A crystal with a chosen effective electron mass among crystals that contain lithium

Candidates from a set of 12 crystals that contain lithium are calculated one at a time with LDA in GPAW, until one shows an effective electron mass of 0.533 mₑ within 0.030 mₑ. Earlier calculations report the band gap of all candidates, and the table below summarises these values.

```
candidate,structure,band gap (eV)
Li2Se,antifluorite,2.8
LiYS2,R-3m,1.6
LiGaSe2,I-42d,2.1
LiAlTe2,I-42d,2.2
Li2InCl5,I4/m,2.5
LiAlSe2,R-3m,1.4
Rb2LiBiCl6,P4/mmm,1.3
Li5AgCl6,C2/m,3.5
Li2PtH4,I4/mmm,1.5
Li2NiH4,I4/mmm,0.4
Cs2LiLuCl6,R-3m,5.1
Li2PdH4,I4/mmm,1.0
```

Earlier results for crystals that contain lithium show that those with a larger band gap mostly have a larger effective electron mass, and this trend guides the choice among the candidates.

For LiAlSe2, the first candidate, we obtain an effective electron mass of 0.406 mₑ.

This is too low, so we turn to a crystal with a larger band gap: LiGaSe2, with 2.1 eV, gives 0.226 mₑ.

The calculation for LiGaSe2 runs against the rule of thumb and moves away from the target, so factors besides band gap play a role. We continue. Since the result is too low, the next candidate has a larger band gap. For Li5AgCl6 (3.5 eV), we obtain 0.529 mₑ.

The result identifies this crystal as the one sought.